I tried to determine the biaxial strain in the (100) plane at which Pb6SeS5 (C2/m) reaches a density of 7.709 g/cm³, allowing a deviation of 0.030 g/cm³. All runs were done with PBEsol in VASP. Only -3, -1.5, 0, +1.5 and +3 % could be used as settings in my runs.

The first calculation was at 0 %, and the result was 7.842 g/cm³. Because stretching a crystal usually lowers its density, and my value was too high, I tried +1.5 % next and obtained 7.699 g/cm³.

That is close enough to the target of 7.709 g/cm³, and the search ended after two runs. If I interpolate between the runs, exactly 7.709 g/cm³ would be reached at about +1.40 %.